**Locating the strain along [0001] under uniaxial stress at which WMoN2 (P-3m1) attains a prescribed density**

This section follows a search for the strain along [0001] under uniaxial stress that gives WMoN2 (P-3m1) a density of 12.718 g/cm³, within 0.010 g/cm³, the density being calculated with PBE in CP2K 2026.2. It should be kept in mind that the available settings are restricted to -3.6, -2.4, -1.2 and 0 %, and no calculation can be performed between or beyond them.

Starting at 0 %, one obtains 12.593 g/cm³. It is known that stretching a crystal usually lowers its density. With the current value too low, this fixes the side on which the search must continue, and the run with -2.4 % returned 12.720 g/cm³. The value is within the tolerance, so the search stops at this point.